At which biaxial strain in the (110) plane does the in-plane stress of MnIr (P4/mmm) reach 3.209 GPa, within 0.800 GPa? We answer this with a series of SevenNet-l3i5 calculations in SevenNet 0.13.0. Because the runs could be performed only at -2.4, -1.2, +1.2 and +2.4 %, the search for the wanted value is restricted to these settings.

We begin at -2.4 %, which yields -9.596 GPa.

The value so far was too low. Because more stretching needs more tensile stress, the next run used -1.2 %, which gave -4.200 GPa.

Following a linear estimate of about +0.4 % from the last two runs, we take the closest available setting, +1.2 %, which gives 3.151 GPa.

This meets the target of 3.209 GPa within the tolerance, and the search stops.